Calculations with vdW-DF-cx in SIESTA 5.4.2 serve to find the strain along [100] under uniaxial stress at which the net spin moment per atom of Mn2FeNi3 (Pmmm) equals 0.91 μB within 0.01 μB. The geometries come from an earlier relaxation with PBEsol. Runs could be performed at -3, -2, -1 and 0 % and at no other settings.

At 0 %, the first run yields 1.04 μB. The first run, at the extreme end of the available settings, gives a value above the target, so only the settings on one side remain. The next is -2 %, which gives 0.97 μB. A linear estimate from the last two runs puts the target near -3.7 %. The closest setting available is -3 %, which gives 0.91 μB. This falls within the tolerance, which concludes the search.